### Finding the share of Na replaced by K that gives Na3Sb (P6_3/mmc) a chosen density

The task is to find the share of Na replaced by K at which the density of Na3Sb (P6_3/mmc) reaches 2.73 g/cm³, within 0.02 g/cm³. Calculations with r2SCAN in VASP answer it. Only 0, 16.7, 66.7, 83.3 and 100 % can be used. Other settings are not available for runs.

The first run is at 66.7 %. It gives 2.38 g/cm³. Too low so far. To find the direction, the next run is at 100 %. The result is 2.31 g/cm³. The value moved away from the target. So the search turns round, to 16.7 %. The result is 2.64 g/cm³. The last step went the right way. It did not go far enough. The next run is at 0 %. It gives 2.73 g/cm³. This lies within the tolerance. The search took four runs.

The table lists all runs described above. They appear in the order they were made.

| share replaced (%) | density (g/cm³) |
|---|---|
| 66.7 | 2.38 |
| 100 | 2.31 |
| 16.7 | 2.64 |
| 0 | 2.73 |